For Ga2Pt (antifluorite), the biaxial strain in the (110) plane is varied until the strain normal to the plane is 1.91 % within 0.30 %. Each run is a PBE calculation in CP2K. Runs are possible only at -2, -1, +1 and +2 %.

First run at +2 % gives -3.48 %. Next run: +1 %, chosen because the value is too low and a crystal that is stretched in a plane usually gets thinner across it. It gives -0.97 %. A straight line through the last two runs reaches the target at about -0.1 %. The nearest available setting is -1 %, which gives 0.95 %. The last two runs give a linear estimate of about -2.0 %. Nearest available: -2 %, with 2.09 %. Close enough to 1.91 %, and the search stops here.